Setting the lattice parameter a of CdTe (zinc blende) by varying the pressure

The aim here is to find the pressure at which the lattice parameter a of CdTe (zinc blende) comes to 6.41 Å, within 0.01 Å. Each step is an AM05 calculation run in SIESTA. Calculations are available only at 0, 1, 2, 3 and 4 GPa, so the answer has to be one of these settings.

The first run, at 0 GPa, gives 6.55 Å.
At present the result is too high. We know that pressure usually shortens the lattice parameters, and this points towards 1 GPa. That setting gives 6.50 Å.
Drawing a straight line through the last two results, we expect the target near 2.8 GPa. We therefore run at 3 GPa, the closest available setting, and obtain 6.41 Å.
That is close enough to 6.41 Å, and the search stops after three runs.